## Finding the biaxial strain in the (001) plane that gives MgZnO2 (Pmn2_1) a chosen in-plane stress

My aim was to find the biaxial strain in the (001) plane for which the in-plane stress of MgZnO2 (Pmn2_1) comes to −1.289 GPa with an accuracy of 0.100 GPa. I did this with SevenNet-l3i5 in SevenNet. The settings available to me were -1, -0.5, +0.5 and +1 %, and no others.

My first run, at −0.5 %, gave −0.667 GPa. The value so far was too high. Since more stretching needs more tensile stress, I moved to −1 %, which gave −1.339 GPa. Because this result is within the tolerance of the target, I did not need any further runs.